This section records a search among 12 crystals that contain calcium for one with a band gap of 4.2 eV, within 0.2 eV. Each candidate was calculated in turn with WC in GPAW 26.7.0. The crystal structures come from an earlier relaxation with PBEsol. The mean atomic mass of each candidate is already known and is listed below.

\begin{tabular}{lr}
\hline
candidate & mean atomic mass (u) \\
\hline
CaHfO2F2 (R3m) & 48.1 \\
Ca2TaGaO6 (I4/m) & 42.7 \\
CaC2 (C2/m) & 21.4 \\
Ca2Si2P3Br3 (Cm) & 46.9 \\
CaTi2PbO6 (P4/mmm) & 43.9 \\
CaCdPb (P-62m) & 119.9 \\
CaCdSn (P-62m) & 90.4 \\
Ca4PdO6 (R-3c) & 33.0 \\
CaTa2O6 (P-31m) & 55.3 \\
Ca3Pb (Cu3Au type) & 81.9 \\
Ca4PdSe6 (R-3c) & 67.3 \\
Ca2ZrTiO6 (P4/mmm) & 31.5 \\
\hline
\end{tabular}

For crystals that contain calcium, earlier results indicate that a higher mean atomic mass mostly goes with a smaller value of band gap, and I chose the candidates with this in mind.

A first run for CaHfO2F2 gives 4.6 eV. That is too high, so I turned next to a crystal with a higher mean atomic mass: CaTa2O6, whose mean atomic mass is 55.3 u. It gives 4.2 eV. So this is the crystal that the search was meant to find, reached after two runs.